Adjusting the biaxial strain in the (001) plane to reach a set volume per atom in AlInAs2 (P-4m2)

Using PBEsol in VASP, we determined the biaxial strain in the (001) plane required for the volume per atom of AlInAs2 (P-4m2) to equal 25.73 Å³ within 0.02 Å³. Runs are available at 0, +0.75, +1.5 and +2.25 % and at no other settings.

The search started at 0 %, where the value obtained was 25.39 Å³.

The current result was too low, and given that stretching a crystal usually gives it more volume, the appropriate next setting was +1.5 %. This run returned 25.72 Å³.

With this value inside the tolerance, the search was concluded.